For AlPtMo6 (Pm-3), the question is which biaxial strain in the (110) plane gives a mean nearest-neighbour distance of 2.522 Å within 0.001 Å. Each run is a PBEsol calculation in VASP 6.6.1. The answer is limited to the computed settings, which are -1.6, -0.8, 0, +0.8 and +1.6 %.

A first calculation at -0.8 % yields 2.504 Å. So far the value is too low. It is known that stretching a crystal usually moves its atoms apart. Accordingly +0.8 % is tried next and yields 2.518 Å. A linear estimate through the last two points gives about +1.26 %, so the next run is at +1.6 %. It yields 2.522 Å. The result lies within the tolerance, and the search stops here.